## Finding the strain along [001] under uniaxial stress that gives Sc2GeTe2Se2 (Imm2) the wanted mean nearest-neighbour distance

This memo describes a search for the strain along [001] under uniaxial stress at which Sc2GeTe2Se2 (Imm2) has a mean nearest-neighbour distance of 2.708 Å, within 0.001 Å. Each run is a calculation with PBE in CP2K. Runs are possible at -3, -2, -1 and 0 % and at no other setting.

The search begins at 0 %. The result is 2.710 Å. So far the result is too high. It is known that stretching a crystal usually moves its atoms apart, and this points to −2 % as the next setting. That run gives 2.696 Å. Because the target lies between the values found at −2 % and 0 %, the setting −1 % in between is tried. It gives 2.704 Å. The target of 2.708 Å falls between the results of neighbouring settings −1 % and 0 %. Neither of these is within the tolerance, and there is no setting in between, so the search stops here. The closer of the two is 0 %, with 2.710 Å. On a straight line between the two results, 2.708 Å would be reached at about −0.3 %.